We have 10 crystals of two elements. We look for one with a volume per atom of 8.24 Å³, within 0.60 Å³. Each candidate is calculated separately with PBE+D3(BJ), using VASP.

We start from the mean atomic mass, which is known for all candidates:

| candidate | structure | mean atomic mass (u) |
|---|---|---|
| PbO | Pmmn | 112 |
| SiO2 | rutile | 20 |
| CuO | Cccm | 40 |
| TiPd | CsCl type | 77 |
| AlNi3 | Fm-3m | 51 |
| BaSi | Cmcm | 83 |
| LiF | rock salt | 13 |
| Ti3Pt | Pm-3n | 85 |
| HoSe | rock salt | 122 |
| TmS | rock salt | 100 |

Earlier results for crystals of two elements show that those with a higher mean atomic mass mostly have a larger volume per atom. We use this to choose the next candidate.

For CuO, the first candidate, we get 10.90 Å³.

We are too high. A crystal with a lower mean atomic mass should help. SiO2 has 20 u and gives 7.89 Å³.

This crystal meets the target of 8.24 Å³. We stop after two runs.